## The pressure at which CsKICl (P4/mmm) attains a chosen volume per atom

For CsKICl (P4/mmm), we searched for the pressure that brings the volume per atom to 39.47 Å³, allowing a deviation of 0.20 Å³, using PBEsol+D3 as implemented in GPAW 26.7.0. Runs are available at 0, 0.5, 1 and 2 GPa and at no other settings.

Beginning at 0 GPa, we find 44.45 Å³.
The value so far is too high. Since pressure lowers the volume per atom, the next run moved to 0.5 GPa, which gave 42.91 Å³.
The linear estimate based on the last two runs is about 1.62 GPa. Running at 2 GPa, the nearest setting on offer, gives 39.57 Å³.
This meets the target of 39.47 Å³ within the tolerance, which concludes the search.

All of the runs described above are summarised in the following table, in chronological order.

```
pressure (GPa)  volume per atom (Å³)
0                              44.45
0.5                            42.91
2                              39.57
```